You wanted to know what biaxial strain in the (001) plane brings the mean nearest-neighbour distance of Ge3SnS4 (C2/m) to 2.616 Å, give or take 0.001 Å. I ran PBEsol calculations in GPAW to find out. The set-up only allows runs at -3, -2, -1 and 0 %, so I can't check any intermediate values.

Starting at 0 %, I obtained 2.625 Å. Because stretching a crystal usually moves its atoms apart, a value that is too high tells you which side of the range to search. I therefore went to -2 % and got 2.605 Å.

A straight line through the last two runs reaches the target at about -0.9 %. The nearest available setting is -1 %, which gave 2.616 Å. That falls within the tolerance, so no further runs were needed.